# Searching among crystals of space group R3c for a given shear modulus

Calculations with PBEsol in the unnamed code are used to find which of 10 crystals of space group R3c has a shear modulus of 85.18 GPa, within 3.00 GPa. They are made for one candidate at a time. We begin from the formation energy of the candidates, available from earlier calculations and listed below.

| candidate | formation energy (eV/atom) |
|---|---|
| AlInS3 | -0.83 |
| MnBiO3 | -1.47 |
| Li3BiSe3 | -0.88 |
| AlGaO3 | -2.51 |
| LuYO3 | -3.59 |
| LiTaSe3 | -0.77 |
| GaInO3 | -1.75 |
| RuSbO3 | -0.95 |
| MgTiO3 | -3.02 |
| TiAlO3 | -2.91 |

The choice is guided by what earlier results show for crystals of space group R3c: a higher formation energy usually comes with a lower shear modulus.

Starting with Li3BiSe3, we find a shear modulus of 13.91 GPa. To bring the value up, we move to a lower formation energy and take MgTiO3, at -3.02 eV/atom. The calculation gives 83.90 GPa. This crystal satisfies the search, which ends here after two runs.